Question for this entry: at which pressure does the density of CdS (zinc blende) come to 5.026 g/cm³ (within 0.030 g/cm³)? I answer it with PET-MAD-S 1.6 runs in UPET 0.3.1. My runs have to be done at one of 0, 2, 4, 6 and 8 GPa.

Starting at 8 GPa, I get 5.262 g/cm³. Result is too high. From physics, pressure raises the density. Next I ran 6 GPa, and it gave 5.144 g/cm³.

Drawing a straight line through the last two points puts the target near 4.0 GPa. At 4 GPa, the nearest available, the result is 5.017 g/cm³. Good enough: the result is within tolerance, and I made three runs in total.

The table below collects the runs from this entry in the order I ran them.

| pressure (GPa) | density (g/cm³) |
|---|---|
| 8 | 5.262 |
| 6 | 5.144 |
| 4 | 5.017 |